Strain along [1-100] under uniaxial stress at which GaN (wurtzite) attains the wanted transverse strain

Sought is the strain along [1-100] under uniaxial stress at which GaN (wurtzite) has a transverse strain of −0.3 %, within 0.1 %. Calculations with PBEsol in VASP are used. Runs are restricted to -2.4, -1.2, +1.2 and +2.4 %, and no other settings can be used.

The calculation at −2.4 % yields 0.6 %. It is known that a crystal that is stretched in one direction usually shrinks across it. With the current value too high, +1.2 % was therefore chosen next, and −0.3 % was obtained. With this, −0.3 % is matched within the tolerance after two runs, and the search is closed.